# Uniaxial strain along z needed for a given volume per atom in ZnCu (CsCl type)

Question: at which uniaxial strain along z does the volume per atom of ZnCu (CsCl type) reach 12.54 Å³, within 0.02 Å³? Calculations with PBEsol in the unnamed plane-wave code answer it. Runs are possible only at the following settings: -3, -2.5, -1.5, -1, -0.5, 0, +0.5, +1, +1.5, +2 and +3 %.

At 0 % the first run gives 12.30 Å³.

The result so far is too low. As stretching a crystal usually gives it more volume, the search moves to +3 %, which yields 12.67 Å³.

The last two runs give a linear estimate of about +1.95 %. At +2 %, the nearest available setting, the result is 12.55 Å³.

This matches the target of 12.54 Å³ within the tolerance, so the search ends after three runs.